The pressure is adjusted until the band gap of YTaO4 (P-4m2) lies within 0.002 eV of 3.894 eV. Each run uses mBJ as implemented in VASP. The geometries used here come from an earlier relaxation with PBEsol. The available runs cover the settings 0, 2.5, 5, 7.5 and 10 GPa. No other setting can be run.

The search begins at 0 GPa, which gives 3.897 eV.

The first run was made at an extreme setting. Its result was too high. This left only the settings on one side as candidates. The next choice was 2.5 GPa, which gave 3.893 eV.

This value is within the tolerance. The search ends after two runs.

An interpolation between the runs places the exact value of 3.894 eV at about 1.87 GPa.